Candidates come from a set of 12 crystals that contain molybdenum, and PBEsol calculations in GPAW give the formation energy of each in turn until one reaches -0.1211 eV/atom, within 0.0300 eV/atom.

Earlier calculations provide the following values of the mean nearest-neighbour distance for the candidates.

\begin{tabular}{lrr}
\hline
candidate & structure & mean nearest-neighbour distance (Å) \\
\hline
TiTaMo2 & P4mm & 2.7165 \\
WMoN2 & P6\_3/mmc & 2.1579 \\
AgIrWMo & Pmm2 & 2.7472 \\
ZrMoSiC & R3m & 2.2835 \\
VMoSe4 & Pc & 2.4943 \\
NiRu2Mo & P-6m2 & 2.5804 \\
WMoTeO9 & P3m1 & 1.8870 \\
AlCo4Mo & F-43m & 2.4283 \\
Ti2Pd3MoGe3 & Amm2 & 2.5299 \\
TaAl2W3Mo2 & C2 & 2.5588 \\
TaW3Mo2B2P2 & Pm & 2.2675 \\
Al2WMoN4 & P3m1 & 1.9026 \\
\hline
\end{tabular}

Earlier results for crystals that contain molybdenum show that those with a larger mean nearest-neighbour distance mostly have a higher formation energy. This guides the choice of the next candidate. For the first candidate, AgIrWMo, the calculation yields a formation energy of 0.1614 eV/atom. This is too high, so the next candidate has a smaller mean nearest-neighbour distance: NiRu2Mo, at 2.5804 Å. It gives 0.1240 eV/atom. To bring the result down toward the target, we choose a smaller mean nearest-neighbour distance: AlCo4Mo with 2.4283 Å, giving -0.0893 eV/atom. The result lies above the target. We move to a smaller mean nearest-neighbour distance and take ZrMoSiC (2.2835 Å), which yields -0.4593 eV/atom. After four runs, the search stops without a crystal that meets the target of -0.1211 eV/atom. The trend in the results and the guiding rule point to mean nearest-neighbour distance between 2.2835 Å and 2.4283 Å. No remaining candidate lies in that interval. AlCo4Mo comes closest, with -0.0893 eV/atom.